We want to find, among 9 crystals that contain tantalum, a crystal whose band gap is 1.582 eV, allowing 0.090 eV. The band gap is calculated for one candidate after another with HSE03 in VASP. The geometry of each crystal comes from an earlier relaxation with r2SCAN. The following table shows the mean atomic mass, which is known for every candidate.

```
candidate           mean atomic mass (u)
Ba2ScTaO6 (P4/mmm)                  59.7
Ta2Se5 (Cmmm)                      108.1
TaP (I4_1md)                       106.0
NaLiTa2Se6 (Cmmm)                   86.6
Mg2ScTaO6 (P4/mmm)                  37.1
Sr2ScTaO6 (P4/mmm)                  49.7
LuMg2TaO6 (P4/mmm)                  50.1
NaLiTa2S6 (Cmmm)                    58.4
Ca2ScTaO6 (P4/mmm)                  40.2
```

In earlier results for crystals that contain tantalum, the mean atomic mass and the band gap mostly move in opposite directions: a higher mean atomic mass tends to come with a smaller band gap. This informs which candidate we take.

The first candidate is Ta2Se5, and its band gap comes out as 0.000 eV.

The result falls short of the target. Next comes NaLiTa2Se6, with a lower mean atomic mass of 86.6 u, and it gives 0.000 eV.

We are below the target, so we move to a lower mean atomic mass and take LuMg2TaO6 (50.1 u). The result is 1.589 eV.

So this is the crystal in question, and no further candidates need to be checked.